### Searching crystals of space group P4/nmm for a given transverse speed of sound

Which of 11 crystals of space group P4/nmm has a transverse speed of sound of 2.54 km/s, within 0.07 km/s? To answer this, the candidates are calculated one at a time with PET-OMAD-S in UPET. The table lists each candidate with its mean atomic mass, which is already known.

| candidate | mean atomic mass (u) |
|---|---|
| YCuAs2 | 75.6 |
| GaInN2 | 53.1 |
| NaCdSb | 85.7 |
| Mg2Ge | 40.4 |
| NaMgAs | 40.7 |
| NaMgSb | 56.4 |
| KCdSb | 91.1 |
| LiBeSb | 45.9 |
| RbCdSb | 106.5 |
| NaAlSi | 26.0 |
| CsCdSb | 122.4 |

Earlier work on crystals of space group P4/nmm gives a rule. A higher mean atomic mass mostly means a lower transverse speed of sound. The search follows this rule.

NaAlSi is the first candidate. Its transverse speed of sound is 3.20 km/s. The result is too high. The next candidate is NaMgSb, with a higher mean atomic mass of 56.4 u. It gives 2.10 km/s. By a linear estimate, the target needs a mean atomic mass of about 44.2 u. Among the remaining crystals, LiBeSb is closest (45.9 u). It gives 2.23 km/s. Since this is too low, Mg2Ge is chosen next. Its mean atomic mass, 40.4 u, is lower. It gives 3.00 km/s. Since this is too high, NaMgAs is chosen next. Its mean atomic mass, 40.7 u, is higher. It gives 2.51 km/s. This crystal fits. Five runs were made in all.